Searching crystals that contain indium for a target band gap

We searched 13 crystals that contain indium for a band gap of 1.060 eV (tolerance 0.100 eV), calculating one candidate after another with PBE0 in the unnamed code. Relaxation of the structures had been done with PBEsol ahead of these runs.

The candidates with their known mean atomic mass:

| candidate | mean atomic mass (u) |
|---|---|
| AlIn6As7 (I-4m2) | 88.60 |
| AlInAsP (Pm) | 61.92 |
| AlGa3In2N6 (P31m) | 45.82 |
| Cs2RbInF6 (Fm-3m) | 58.01 |
| InAs (zinc blende) | 94.87 |
| ScInN2 (P4/mmm) | 46.95 |
| Cs2InAgF6 (Fm-3m) | 60.25 |
| InTlTe2 (I4/mcm) | 143.60 |
| Ga2InAs3 (P3m1) | 79.84 |
| Sc3AlGaInN6 (Cm) | 35.87 |
| AlGaIn4N6 (P3m1) | 53.34 |
| Sc3InN4 (R-3m) | 38.21 |
| Ga3In2As5 (I-4m2) | 81.34 |

For crystals that contain indium, earlier results show that a higher mean atomic mass mostly goes with a smaller band gap. The choice of candidate follows this. The first candidate is AlGa3In2N6, with a band gap of 3.124 eV. The value is too high, so the next candidate, Ga2InAs3, has a higher mean atomic mass (79.84 u). It yields 1.313 eV. The last two results, taken on a straight line, point to a mean atomic mass near 84.59 u. Next is Ga3In2As5, closest at 81.34 u. It gives 1.428 eV. For Ga3In2As5 the value went the wrong way despite the rule of thumb, which shows that the mean atomic mass does not decide everything. We carried on. Since the result lies above the target, a crystal with a higher mean atomic mass is taken next: AlIn6As7, at 88.60 u, which gives 1.253 eV. Linearly, the target should lie at a mean atomic mass of about 96.61 u. The nearest remaining crystal is InAs (94.87 u), which gives 1.017 eV. So this is the one, and the search is complete after five runs.